The task is to find the share of P replaced by Sb that gives AlP (zinc blende) a lattice parameter a of 5.636 Å. The result may differ from the target by 0.030 Å. Each run uses PBEsol in VASP 6.6.1. Runs can be carried out at 0, 25, 50, 75 and 100 % and at no other settings.

The search starts at 100 %. The result is 6.168 Å.

With the starting setting at the edge of what is available and its result above the target, the search can only proceed in one direction. It moves to 50 %, where the calculation returns 5.813 Å.

The last two runs define a straight line. That line meets the target at about 25 %. The next run is at the nearest available setting, 25 %, and gives 5.642 Å.

The result lies within the tolerance. The search took three runs in total.